PBE calculations in CP2K 2026.2, one candidate at a time, are used to find which of 13 crystals that contain scandium has a band gap of 3.15 eV to within 0.20 eV. From earlier calculations, the mean nearest-neighbour distance of each candidate is known:

| candidate | structure | mean nearest-neighbour distance (Å) |
|---|---|---|
| La3ScO6 | Cm | 2.2285 |
| Sc2TaNbO8 | Immm | 1.9997 |
| ScGaO3 | R32 | 2.0151 |
| Sc2Ta2Al3GaSi4 | C2 | 2.6776 |
| ScAuGe | P6_3mc | 2.6949 |
| ScAl2Ga3P6 | P3m1 | 2.4055 |
| Sc2BiF9 | Cmmm | 2.0635 |
| Sc2GeTe2S2 | I-4m2 | 2.6940 |
| ScZrCu2 | Pm | 2.6797 |
| ScAgSe2 | R3m | 2.6546 |
| ScGaSi2O7 | C2 | 1.7141 |
| LuSc3Os8 | P3m1 | 2.7105 |
| Sc2GeSe2S2 | Imm2 | 2.5722 |

Earlier results for crystals that contain scandium show that those with a larger mean nearest-neighbour distance mostly have a smaller band gap. This guides the choice of the next candidate. Run 1, ScAuGe: 0.00 eV. Too low. ScGaO3, whose mean nearest-neighbour distance is 2.0151 Å, is smaller in mean nearest-neighbour distance and gives 3.63 eV. Drawing a straight line through the last two results gives about 2.1050 Å for the mean nearest-neighbour distance. Of those left, Sc2BiF9 (2.0635 Å) is nearest: 4.79 eV. Sc2BiF9 went the wrong way despite its mean nearest-neighbour distance, so the mean nearest-neighbour distance alone does not decide. Continuing. To bring the value down, ScAl2Ga3P6 is chosen for its larger mean nearest-neighbour distance (2.4055 Å). Result: 1.19 eV. A straight line through the last two results puts the target at a mean nearest-neighbour distance of about 2.2193 Å. Nearest remaining: La3ScO6 (2.2285 Å), which gives 3.14 eV. This crystal matches the target within the tolerance, which ends the search after five runs.